# Among crystals that contain aluminium, a crystal with a given mean nearest-neighbour distance

Which of 9 crystals that contain aluminium has a mean nearest-neighbour distance of 2.7825 Å, within 0.0200 Å? The mean nearest-neighbour distance is calculated with WC in GPAW for one candidate at a time. Each candidate's mean atomic mass is known beforehand and appears in the table below.

```
candidate,structure,mean atomic mass (u)
BaAlGe,P-6m2,78.98
AlP,wurtzite,28.98
Al4Sb2AsP,I-4,57.17
AlGaSe3,R32,66.72
AlSb,zinc blende,74.37
LiAl2Pd,Heusler,41.83
Al4As3P,I-42m,45.46
Al3SbAs2,P3m1,58.76
AlNiCu2,F-43m,53.19
```

Earlier results for crystals that contain aluminium show that those with a higher mean atomic mass mostly have a larger mean nearest-neighbour distance, which guides the choice among these candidates.

The search starts with AlP, which gives 2.3676 Å. Too low a result calls for a higher mean atomic mass, and AlSb, with 74.37 u, gives 2.6631 Å. That is too low, so a crystal with a higher mean atomic mass comes next: BaAlGe, whose mean atomic mass is 78.98 u. It gives 2.8637 Å. No crystal was found. According to the guiding rule and the values computed so far, the wanted structure should have a mean atomic mass between 74.37 u and 78.98 u, but no untried candidate has a value in that range. The closest result was the 2.8637 Å obtained for BaAlGe.